Question: which strain along [1-100] under uniaxial stress gives BN (P6_3/mmc) a mean nearest-neighbour distance of 1.445 Å, to within 0.001 Å? Runs with GPAW at the LDA level settle it. The calculations are limited to -1.5, 0, +1.5 and +3 %.

Starting at +1.5 %, we obtain 1.441 Å.
The value so far is too low. Since stretching a crystal usually moves its atoms apart, the next setting is +3 %, which gives 1.445 Å.
That matches 1.445 Å within tolerance, so the search stops here, after two runs.